Which of 11 crystals that contain magnesium has a longitudinal speed of sound of 4.10 km/s, within 0.10 km/s? To find out, the longitudinal speed of sound is calculated with PET-OMat-S in UPET, one candidate at a time. What earlier calculations tell us about the volume per atom of the candidates is summarised in this table.

```
candidate             volume per atom (Å³)
SrEuMg4Sb4 (P2/m)                    30.31
Mg6AgSb (Amm2)                       22.26
Mg2Pb (antifluorite)                 27.52
CaMg2Sb2 (P-3m1)                     28.88
Mg4CdO5 (I-4m2)                      13.13
MgVAsP (P-3m1)                       17.01
MgCo4S6 (R-3)                        14.13
MgMnTe2 (R3m)                        33.33
Sr2CaMgCu4As4 (C2/m)                 20.58
MgCoF4 (Cmmm)                        11.74
MgNi2O3 (P-3m1)                       9.47
```

Among crystals that contain magnesium, the volume per atom and the longitudinal speed of sound tend to move in opposite directions in earlier results, so a larger volume per atom points to a lower longitudinal speed of sound. This helps decide where to look.

1. The calculation begins with MgNi2O3 and returns 7.45 km/s.
2. That is too high, so the next candidate should have a larger volume per atom: CaMg2Sb2, with 28.88 Å³. It gives 4.37 km/s.
3. Joining the last two results with a straight line points to a volume per atom of about 30.58 Å³. Among those still untried, SrEuMg4Sb4 (30.31 Å³) is nearest, and its result is 3.97 km/s.

After three runs, the search ends without a match. Judging by the results gathered so far and the rule that steered the search, the crystal we are looking for should have its volume per atom somewhere between 28.88 Å³ and 30.31 Å³, yet none of the candidates still untried falls in that window. The nearest result came from SrEuMg4Sb4, at 3.97 km/s.